I looked among 8 crystals of three elements for a density of 6.52 g/cm³, within 0.30 g/cm³. The density was calculated for one candidate after another, with r2SCAN in the unnamed plane-wave code. The mean atomic mass of each candidate is already known and is listed below.

| candidate | structure | mean atomic mass (u) |
|---|---|---|
| Fe2PtPb | F-43m | 128.49 |
| Sc5Ga3O12 | R3 | 31.30 |
| Co3PdSi8 | C2/m | 42.32 |
| TiNiO3 | R-3 | 30.91 |
| HfTiO4 | P-3m1 | 48.39 |
| IrWO4 | Cmmm | 73.34 |
| HfWS4 | Imma | 81.76 |
| ScPdSb | half-Heusler | 91.05 |

Among crystals of three elements, earlier results show that those with a higher mean atomic mass mostly have a higher density. I used this to guide the choice.

The first candidate is Sc5Ga3O12, and its density comes out as 4.78 g/cm³.

Since the result is too low, the next candidate has a higher mean atomic mass. I chose HfTiO4 (48.39 u), which gives 2.98 g/cm³.

Here the result for HfTiO4 went against the rule of thumb, away from the target. Since the mean atomic mass does not settle it, the search continues. Since the result is too low, the next candidate has a higher mean atomic mass. I chose HfWS4 (81.76 u), which gives 6.70 g/cm³.

This crystal meets the target of 6.52 g/cm³, and I ended the search here.